Pressure required for a target maximum zone-centre phonon frequency without LO shift in SrLi4TeC (R3m)

The question was at which pressure the maximum zone-centre phonon frequency without LO shift of SrLi4TeC (R3m) reached 519.0 cm⁻¹, within 4.0 cm⁻¹. It was answered with PBE calculations in VASP. Runs were available for 0, 3, 6 and 9 GPa, and only for these.

Starting at 0 GPa, the calculation returned 489.8 cm⁻¹. Next came 3 GPa, which gave 520.8 cm⁻¹. It was chosen because the first run, made at an extreme setting, had given a value that was too low, leaving settings on one side only. This result, 520.8 cm⁻¹ at 3 GPa, met the target, and the search stopped after two runs.